# The band gap of MgCdSiGeO6 (R3) as the biaxial strain in the (0001) plane is varied

We want to know the biaxial strain in the (0001) plane for which the band gap of MgCdSiGeO6 (R3) comes to 2.53 eV within 0.02 eV. Calculations with PBE, carried out in GPAW with local orbitals, will tell us. Keep in mind that runs are available only at 0, +0.75, +1.5 and +2.25 %, so the answer has to be one of these values.

A first run at +2.25 % gives a value of 2.40 eV. Run one took an extreme setting and fell short. Settings on one side are all that is left. Trying +1.5 % gives 2.52 eV. This meets the target of 2.53 eV within the tolerance, and the search is complete.